Finding a crystal with a given volume per atom among crystals that contain manganese

The question is this. Which of 17 crystals that contain manganese has a volume per atom of 16.5 Å³, within 0.7 Å³? The volume per atom is calculated for one candidate at a time, with PBEsol in the unnamed plane-wave code. The table gives the mean atomic mass of each candidate. These values are known in advance.

| candidate | structure | mean atomic mass (u) |
|---|---|---|
| Mn2GaCo4Ge | R-3m | 61 |
| MnInGe | P4/nmm | 81 |
| Mn3Pt | P6_3/mmc | 90 |
| ScMnBC | P4mm | 31 |
| Mn2FeP6C6 | P-31m | 28 |
| MnZnTe2 | P-4m2 | 94 |
| MnRu5Sn6 | C2/m | 106 |
| MnCdTeSe | Cm | 93 |
| MnInO3 | Pnma | 44 |
| Mn2CrTe3 | C2/m | 91 |
| Mn2ZnNi | P4/mmm | 58 |
| Mn4Co4CS | P4/mmm | 50 |
| Mn4FeCo3 | P4/mmm | 57 |
| MnZnGe | P4/nmm | 64 |
| Mn4FeRh7Si4 | P-43m | 69 |
| Mn2Cd3Te5 | R-3m | 109 |
| CaMnAsBr | Pmm2 | 62 |

Earlier results for crystals that contain manganese show a pattern. Those with a higher mean atomic mass mostly have a larger volume per atom. This guides the choice of candidates.

The starting candidate is MnCdTeSe. The value obtained is 28.6 Å³.

The value is too high. A lower mean atomic mass is called for, so MnInO3 comes next (44 u). The result is 10.6 Å³.

A straight line through the last two results puts the target at a mean atomic mass of about 60 u. Of the remaining candidates, Mn2GaCo4Ge comes nearest, at 61 u. It gives 11.2 Å³.

The value is too low. A higher mean atomic mass is called for, so MnInGe comes next (81 u). The result is 16.8 Å³.

This crystal meets the requirement, and the search ends.